I looked for a crystal among 12 crystals of four elements whose mean nearest-neighbour distance is 2.01 Å to within 0.03 Å, computing one at a time with PET-OMat-S in UPET 0.3.1.

Each candidate's mean atomic mass is known in advance:

| candidate | structure | mean atomic mass (u) |
|---|---|---|
| TiNb3Al2Ru6 | P-3m1 | 82.2 |
| La2CdSiO6 | P4/mmm | 51.4 |
| LiInPtPb | F-43m | 131.0 |
| Mg2ZnCdO4 | Cm | 36.3 |
| Si3Ge5SnPb | Cm | 77.3 |
| Zr2WMo3N6 | P3m1 | 61.5 |
| CoNi2PtGe4 | Pm | 82.7 |
| TiCrSiC | R3m | 35.0 |
| TiNi2RuSi8 | Cmmm | 40.9 |
| Sr2SiCO6 | R32 | 31.1 |
| Sr4NbSbS8 | C2/m | 58.7 |
| CaZnCd2O4 | Pm | 49.3 |

The choice uses a trend from earlier results for crystals of four elements: where the mean atomic mass is higher, the mean nearest-neighbour distance is mostly larger too.

Starting with Si3Ge5SnPb: 2.48 Å. Above the target. A lower mean atomic mass is tried with TiNi2RuSi8 (40.9 u), which gives 2.38 Å. Since the value is too high, the next candidate is Sr2SiCO6, whose mean atomic mass is lower (31.1 u). Result: 1.66 Å. A straight line through the last two results puts the target at a mean atomic mass of about 35.9 u. Closest among those left is Mg2ZnCdO4 (36.3 u), which gives 2.02 Å. So this one matches 2.01 Å, and the search ends here.